# Screening elemental crystals for a target transverse speed of sound

This search covers 10 elemental crystals. The target transverse speed of sound is 10.765 km/s, within 0.300 km/s. Candidates are calculated one after the other with MACE-MPA-0 in MACE.

Earlier calculations give the volume per atom of each candidate. The table lists them.

| candidate | volume per atom (Å³) |
|---|---|
| Pb (fcc) | 31.264 |
| C (Ia-3) | 5.487 |
| Ru (hcp) | 13.865 |
| C (diamond) | 5.725 |
| Ge (P4_32_12) | 21.956 |
| Cu (hcp) | 12.045 |
| Ru (fcc) | 14.035 |
| Mg (fcc) | 22.907 |
| Ni (fcc) | 10.916 |
| Mg (hcp) | 22.756 |

Guide for the search: in earlier results for elemental crystals, the transverse speed of sound is mostly lower where the volume per atom is larger.

The search starts with Ru (hcp). Result: 4.218 km/s. Below the target. Next candidate: C (Ia-3), with a smaller volume per atom of 5.487 Å³. Result: 11.999 km/s. A straight line through the last two results puts the target at a volume per atom of about 6.816 Å³. Closest among those left is C (diamond) (5.725 Å³), which gives 10.732 km/s. This is the crystal we were looking for. No further candidate is needed.